Which of 9 crystals that contain calcium has a formation energy of -1.84 eV/atom, within 0.05 eV/atom? The formation energy is calculated for one candidate at a time with MACE-MPA-0 in MACE 0.3.16.

The table below lists the mean nearest-neighbour distance of each candidate, taken from earlier calculations.

```
candidate,mean nearest-neighbour distance (Å)
CaHfS3 (Pnma),2.57
CaAlInO4 (R3m),2.02
SrCa3Ti2Pb2O12 (P-4),2.10
CaZnCd2O4 (Amm2),2.11
BaCaPb2O6 (P4/mmm),2.31
CaCdC2O6 (R-3),1.51
Ca2GaAuO4 (P4/mmm),2.20
CaGe2 (R-3m),2.74
Ca3Zr2Te3S4 (I4mm),2.66
```

For crystals that contain calcium, earlier results point to a trend: a larger mean nearest-neighbour distance mostly comes with a higher formation energy. The choice of candidates follows it.

For CaGe2, the first candidate, the result is -0.47 eV/atom.

The next candidate, CaAlInO4, has a smaller mean nearest-neighbour distance (2.02 Å), as the last result was too high. It gives -2.53 eV/atom.

Linear estimate from the last two results: a mean nearest-neighbour distance of about 2.26 Å. Nearest among those left is BaCaPb2O6 with 2.31 Å. Its result is -1.72 eV/atom.

The last two results, joined by a straight line, point to a mean nearest-neighbour distance of about 2.27 Å. Taking Ca2GaAuO4 (2.20 Å), the closest remaining, gives -1.83 eV/atom.

This is the crystal that was looked for, and the search ends here.